Selecting crystals of space group R-3 by their electronic permittivity

We looked for an electronic permittivity of 6.31, within 0.10, among 13 crystals of space group R-3. One candidate at a time was calculated with LDA in VASP 6.6.1.

The following table reports, for each candidate, the minimum direct gap obtained in earlier calculations.

```
candidate  minimum direct gap (eV)
Li2TiMoO6                    1.889
La2LuAlO6                    4.193
MgSiO3                       6.566
CsAsF6                       5.629
La2YAlO6                     4.318
ScAlO3                       4.540
La2ScAlO6                    4.423
YAlO3                        4.742
Li2HfMoO6                    2.433
Li2ZrMoO6                    2.372
La2AlGaO6                    4.303
MgSnO3                       3.095
MgTiO3                       3.613
```

Earlier results for crystals of space group R-3 show that those with a larger minimum direct gap mostly have a lower electronic permittivity. This trend guides the choice of candidates.

ScAlO3 was calculated first and gave an electronic permittivity of 4.17. With the result below the target, we turned to Li2HfMoO6, whose minimum direct gap of 2.433 eV is smaller. It yielded 6.19. A linear estimate from the last two results places the target near a minimum direct gap of 2.308 eV. The closest remaining candidate is Li2ZrMoO6 (2.372 eV), which gave 6.35. It is therefore the crystal that was looked for. The search required three runs.